## Finding a given band gap among crystals of space group I-42d

Goal: a band gap of 2.321 eV, within 0.090 eV, among 12 crystals of space group I-42d. Method r2SCAN+rVV10, program VASP 6.6.1, one crystal per run. Crystal structures were relaxed with r2SCAN before these calculations.

Candidates with their known mean atomic mass:

| candidate | mean atomic mass (u) |
|---|---|
| NaInSe2 | 73.94 |
| BeGeAs2 | 57.87 |
| SiO2 | 20.03 |
| BSi2Sb | 47.19 |
| Al2CO | 20.49 |
| InSn3 | 117.74 |
| BSi2As | 35.48 |
| CuPN2 | 30.63 |
| CuSbN2 | 53.33 |
| Sn3Bi | 141.28 |
| Sn3Sb | 119.47 |
| ZnSiAs2 | 60.83 |

The choice of candidates relies on earlier results for crystals of space group I-42d, in which a higher mean atomic mass has mostly come with a smaller band gap.

First candidate: ZnSiAs2. Band gap: 1.381 eV. To bring the result up, BSi2As is calculated next, with a lower mean atomic mass of 35.48 u. It gives 0.235 eV. Away from the target with BSi2As, contrary to what mean atomic mass suggested. Continuing the search. To bring the result up, SiO2 is calculated next, with a lower mean atomic mass of 20.03 u. It gives 6.423 eV. From the last two results, linearly, target at mean atomic mass ≈ 30.27 u. CuPN2 comes closest with 30.63 u and gives 2.142 eV. Linear estimate puts the mean atomic mass at about 30.19 u, so Al2CO (20.49 u) is next. It gives 2.268 eV. That meets the target of 2.321 eV, so this crystal is the one looked for. Stopped after five runs.